Selecting from crystals of three elements by band gap

Goal: among 10 crystals of three elements, find one with a band gap of 0.67 eV within 0.03 eV. Each candidate is calculated in turn with PBEsol+D3(BJ) using GPAW. Relaxation of the structures had been done with r2SCAN ahead of these runs.

Already known for every candidate is its mean atomic mass, given here.

```
candidate          mean atomic mass (u)
In2SbAs (P4mm)                   106.58
SrCuSb (P6_3/mmc)                 90.98
Al2SbAs (Pmn2_1)                  62.66
In3As2P (C222_1)                  87.55
AuSn2Pb2 (Ccc2)                  169.76
Ga2BiAs (P-4m2)                  105.84
Zn5HgSe6 (Pm)                     83.44
Ga6As5P (Cm)                      68.66
ZnCdSe2 (P3m1)                    83.93
MgHg4S5 (I-4)                     98.70
```

Guiding the choice is a trend from earlier results for crystals of three elements: those with a higher mean atomic mass mostly have a smaller band gap.

First up: Al2SbAs, with a band gap of 0.82 eV. Above target, so the search moves to a higher mean atomic mass: Ga6As5P at 68.66 u gives 0.68 eV. After two runs, Ga6As5P gives 0.68 eV, which meets the target of 0.67 eV.